**Screening crystals of three elements for a target transverse speed of sound**

Search among 11 crystals of three elements for a transverse speed of sound of 3.56 km/s, tolerance 0.05 km/s. Method: MACE-MPA-0 in MACE, one candidate per run. For every candidate, the mean atomic mass is known in advance. It is given below.

```
candidate,structure,mean atomic mass (u)
HfWSi4,Cmmm,79.1
AlPO4,C222_1,20.3
Fe3Ni2Pt,C2/m,80.0
ZrNbMo2,Heusler,94.0
Mn2CoNi,P4/mmm,56.9
VCrB4,Pmma,24.4
Al8CoNi7,Pmmm,42.9
Fe2PdPt,C2/m,103.3
CaZn3O4,I-42m,37.5
ZnGaFe6,P2/m,58.8
Al3GaS6,R3,34.3
```

For crystals of three elements, earlier results show a trend: those with a higher mean atomic mass mostly have a lower transverse speed of sound. The search uses this.

The first run is on Fe2PdPt. It gives 2.44 km/s. Too low. We choose Fe3Ni2Pt, with a lower mean atomic mass of 80.0 u. It gives 2.61 km/s. Too low. Next is a crystal with a lower mean atomic mass: Mn2CoNi, at 56.9 u. It gives 3.28 km/s. Linear estimate from the last two results: mean atomic mass near 47.2 u. Closest remaining candidate: Al8CoNi7, at 42.9 u. Result: 3.53 km/s. That matches the target of 3.56 km/s. This is the crystal sought.